The target is a lattice parameter a of 4.4949 Å for NbC (rock salt), within 0.0030 Å. The setting to vary is the share of C replaced by N. Each run uses PBE in SIESTA. Only the following settings can be computed: 0, 25, 50, 75 and 100 %.

The search begins at 25 %. This gives 4.4795 Å. Too low. A single run cannot show the direction. The next run is at 50 %. It yields 4.4652 Å. The direction was wrong. The next setting is 0 %, on the opposite side. It yields 4.4961 Å. The target of 4.4949 Å is met within the tolerance. The search stops here.